We search 14 crystals of four elements for a crystal whose effective electron mass is 1.27 mₑ to within 0.04 mₑ. Each candidate is calculated separately with LDA, using CP2K. The atomic positions and cell shapes had already been relaxed with PBEsol, not with the method used for these calculations.

The band gap of each candidate is known from earlier calculations and is listed in the table below.

```
candidate             band gap (eV)
ScAl2B2N5 (R3m)                2.31
AlGaBi2O6 (R3)                 2.73
Mg2Zn9SnO12 (P31m)             0.37
ScAl2BiO6 (P4_2/mcm)           2.30
YScAl3N5 (Cm)                  1.30
MgCdSn2O6 (R3)                 1.55
Sc2Al2InN5 (C2/m)              1.67
Sc5AlGaN7 (Cm)                 0.31
Cs2Sn2Br3Cl3 (P4mm)            0.74
YAlGa2N4 (P-42m)               1.51
YSc2Ga3N6 (Cm)                 1.37
Sc2Al3BN6 (Cm)                 2.81
Al2AsPO8 (I-4)                 4.62
Sc2SeSO (P6_3mc)               0.31
```

For crystals of four elements, earlier results suggest that the effective electron mass is mostly larger where the band gap is larger. We use this as a guide. The search begins with YScAl3N5, for which the effective electron mass is 0.42 mₑ. The result lies below the target, so we pick Sc2Al3BN6, whose band gap of 2.81 eV is larger. Its result is 1.28 mₑ. This matches the target of 1.27 mₑ within the tolerance, so this crystal is the one we were looking for, found after two runs.